We search for the pressure at which the mean nearest-neighbour distance of GaInN2 (P6_3mc) reaches 1.979 Å within 0.002 Å, computing each run with PBE in VASP. Runs are possible only at 0, 2, 4, 6 and 8 GPa, and the search therefore stays within this set.

We begin with a run at 0 GPa. It gives 2.005 Å. The current value is too high. Since pressure usually brings the atoms closer together, the search moves to 2 GPa, which gives 1.996 Å. A straight line through the last two runs reaches the target at about 5.8 GPa. The nearest available setting is 6 GPa, and it gives 1.980 Å. With this result inside the tolerance around the target of 1.979 Å, the search concludes after three runs.